This section searches 12 crystals that contain indium for a product of resistivity and mean free path of 9.0 ×10⁻¹⁶ Ω m², within 0.4 ×10⁻¹⁶ Ω m². Calculations are done individually with the unnamed plane-wave code, using PBEsol. Values of Fermi velocity for each candidate, from earlier calculations, are listed below.

```
candidate              mean Fermi velocity (×10⁵ m/s)
In2AsP (R-3m)                                     7.1
In2CuIr (P4/mmm)                                  4.4
InAu2Pd (P4/mmm)                                  6.8
In2Pd (antifluorite)                             11.7
InCuAu2 (P4/mmm)                                 11.8
In3Au (Pmm2)                                     12.4
GaInSbN (R3m)                                     5.3
In2CuAg (P-3m1)                                  10.4
In2CuRh (P4/mmm)                                  5.7
InCuPd2 (P4/mmm)                                  6.5
InAuPd2 (P3m1)                                    5.3
InAuSn (half-Heusler)                            10.7
```

Among crystals that contain indium, a higher Fermi velocity has mostly been found together with a smaller product of resistivity and mean free path in earlier results. This trend is used to select candidates. The first candidate is In3Au. Its product of resistivity and mean free path comes out as 7.2 ×10⁻¹⁶ Ω m². Too low. Moving to a lower Fermi velocity, the next run is InCuAu2 (Fermi velocity 11.8 ×10⁵ m/s), with a result of 8.7 ×10⁻¹⁶ Ω m². With 8.7 ×10⁻¹⁶ Ω m², InCuAu2 meets the target. No further candidates are calculated.